Goal: among 12 crystals that contain sodium, a crystal with a formation energy of -1.1533 eV/atom (within 0.0600 eV/atom). Each candidate was run singly with PBEsol in VASP. The table below records the mean nearest-neighbour distance of the candidates, taken from earlier calculations.

```
candidate      structure  mean nearest-neighbour distance (Å)
Na4ZnCdFe2As4      I-42m                               2.6778
Na2ZnSnSe3S           Cm                               2.5452
Na2Mg2SbAs          Pccm                               2.8678
NaLiHfMoO6            R3                               1.9739
NaYCo4O8           F-43m                               1.9411
NaN3                R-3m                               1.5125
Na2Li2SeO            R3m                               2.2980
Na2AlAuCl6        P4/mmm                               2.5216
Na2CdSiS4          I-42m                               2.3322
Na2Sn5Bi          I4/mmm                               3.3218
Na2IrO3             C2/m                               2.1184
NaZnHBr2            Pmmm                               2.4008
```

Among crystals that contain sodium, a larger mean nearest-neighbour distance had mostly gone with a higher formation energy in earlier results. The search was steered by this. The first crystal calculated was Na4ZnCdFe2As4, with a result of -0.1996 eV/atom. The last result was above the target. Next was NaLiHfMoO6, chosen for its smaller mean nearest-neighbour distance of 1.9739 Å, and it gave -2.5344 eV/atom. Fitting a straight line to the last two results pointed to a mean nearest-neighbour distance of about 2.3903 Å. Next was NaZnHBr2, with 2.4008 Å, the nearest available. Result: -0.8205 eV/atom. The last two results, joined by a straight line, placed the target near a mean nearest-neighbour distance of 2.3179 Å. The nearest candidate left, Na2CdSiS4 at 2.3322 Å, was run next and gave -0.8757 eV/atom. Result too high. Moved to a smaller mean nearest-neighbour distance with Na2IrO3 (2.1184 Å): -1.2538 eV/atom. From a straight line through the last two points, the target lay at a mean nearest-neighbour distance of about 2.1752 Å. Na2Li2SeO, at 2.2980 Å, was the closest match left, and it gave -1.1617 eV/atom. The value fell within the tolerance, so the search ended with this crystal.